Biaxial strain in the (11-20) plane as a means of setting the in-plane stress of Tl8Te2SeC4S (R3m)

At which biaxial strain in the (11-20) plane does the in-plane stress of Tl8Te2SeC4S (R3m) reach 2.00 GPa, within 0.20 GPa? This was determined by PET-OMat-S+D3(BJ) calculations in UPET. The setting may take the values -2, -1, +1 and +2 % and no others.

The search begins at -1 %, where the result is -1.03 GPa. So far the value is too low. It is known that more stretching needs more tensile stress. The search therefore continues with +1 %, and the result is 0.97 GPa. A linear estimate from the last two results places the target near +2.0 %, so the next run is made at +2 %, yielding 1.87 GPa. As this lies within the tolerance around the target value, 2.00 GPa, the search stops here after three runs.